The search concerns SiGe (zinc blende): which thickness of a hydrogen-capped film with (110) faces gives an electron affinity of 2.75 eV, within 0.03 eV? It is carried out with PBE in SIESTA 5.4.2. Only the settings 4, 7.9, 11.9 and 15.8 Å can be used for runs.

The search begins at 15.8 Å, which gives 3.41 eV. The result from the first run, made at one end of the settings, is too high. The search is thus confined to one side, and 11.9 Å follows. The value obtained is 3.35 eV.

The last step went the right way, but not far enough. Further on, 7.9 Å gives 3.21 eV. The direction was right, the step too short. The next run, at 4 Å, gives 2.74 eV. The target of 2.75 eV is met within the tolerance. The search is complete after four runs.